### Search among crystals of space group P-3m1 that contain bromine by volume per atom

Calculations with PET-MAD-S 1.6 in UPET are made, candidate by candidate, to find which of 9 crystals of space group P-3m1 that contain bromine reaches a volume per atom of 39.8 Å³ within 0.6 Å³.

Each candidate is listed below with its known mean atomic mass.

| candidate | mean atomic mass (u) |
|---|---|
| K2AgBr3 | 71 |
| CsTlBr2 | 124 |
| CuAg2Br3 | 86 |
| Cs3Bi2Br9 | 110 |
| Cs2CdHgBr6 | 106 |
| Al2GaBr9 | 70 |
| KAgBr2 | 77 |
| KTlBr2 | 101 |
| Na2CuBr3 | 58 |

For crystals of space group P-3m1 that contain bromine, earlier results indicate that the volume per atom is mostly larger where the mean atomic mass is higher. Candidates are chosen accordingly.

The first candidate is KTlBr2, with a calculated volume per atom of 37.0 Å³. With the result too low, Cs3Bi2Br9 is calculated next, as its mean atomic mass of 110 u is higher. The value obtained is 39.6 Å³. The target of 39.8 Å³ is met, so this is the crystal that was looked for.